## Selecting among crystals that contain indium by minimum optical phonon frequency

Target: a minimum optical phonon frequency of 63.6 cm⁻¹, within 3.0 cm⁻¹, among 14 crystals that contain indium. Each candidate is calculated with PET-OMat-S in UPET, one after the other.

The following table lists the bulk modulus for each candidate, taken from earlier calculations.

\begin{tabular}{lrr}
\hline
candidate & structure & bulk modulus (GPa) \\
\hline
YAlIn2N4 & Pm & 126.14 \\
Zn2GaInNi4 & Pmmm & 137.97 \\
YScIn2N4 & P2/m & 160.64 \\
Cr2InBiO6 & R3 & 152.50 \\
In4As3P & P3m1 & 49.60 \\
Y2Sc3InP6 & Cm & 85.23 \\
InFe2Co4Si & R-3m & 180.52 \\
Y2ScInN4 & R-3m & 163.44 \\
In2AuPd2 & P3m1 & 93.07 \\
In3Fe & P4\_2/mnm & 76.29 \\
InFeMo & I4mm & 132.62 \\
Al3GaInP5 & R3m & 75.55 \\
AlGa2In3P6 & Pm & 68.54 \\
In2CoNi2 & P3m1 & 107.23 \\
\hline
\end{tabular}

The choice of candidate follows a trend from earlier results for crystals that contain indium: where the bulk modulus is higher, the minimum optical phonon frequency is mostly higher as well.

First calculated is Cr2InBiO6. Its minimum optical phonon frequency comes out as 113.6 cm⁻¹.

With the value too high, Y2Sc3InP6 follows, with a lower bulk modulus of 85.23 GPa. It yields 57.9 cm⁻¹.

Linear estimate from the last two results: a bulk modulus of about 92.11 GPa. Nearest candidate left: In2AuPd2, with 93.07 GPa, giving 61.9 cm⁻¹.

This crystal is the one that was looked for, and the search ends after three runs.